# Target formation energy: candidates among crystals of space group C222

Among 12 crystals of space group C222, we look for a formation energy of -0.5480 eV/atom within 0.0900 eV/atom, calculating one candidate after another with PBEsol in GPAW 26.7.0.

For each candidate, the mean nearest-neighbour distance is known from earlier calculations and is shown below.

```
candidate    mean nearest-neighbour distance (Å)
ZrHf2TiO8                                 2.0074
TiC2O6                                    1.4198
ZrTi3Si8                                  2.5440
La2Mg5Cd3                                 2.9431
Ti3MoSi8                                  2.5133
ZrHf3Si4Ge4                               2.6678
Al2B4P5N                                  1.9132
Hf2CoPt3Si4                               2.4299
Zn3Te2S                                   2.4480
ZrGe2SnO8                                 1.9307
Ti2GeO6                                   1.7794
Ti3NbSi8                                  2.5297
```

In earlier results for crystals of space group C222, the mean nearest-neighbour distance and the formation energy mostly rose together, with a larger mean nearest-neighbour distance matching a higher formation energy. This informs which candidate comes next.

1. The calculation for Ti3MoSi8, the first candidate, yields a formation energy of -0.6399 eV/atom.
2. This is too low, so the next candidate has a larger mean nearest-neighbour distance: ZrTi3Si8, with 2.5440 Å. It gives -0.6407 eV/atom.
3. The result for ZrTi3Si8 moved away from the target, against the rule of thumb, so the mean nearest-neighbour distance is not all that counts. The search continues. Since the value is below the target, we turn to ZrHf3Si4Ge4, with a larger mean nearest-neighbour distance of 2.6678 Å. It returns -0.5901 eV/atom.

This is within the tolerance, so this crystal is the one sought.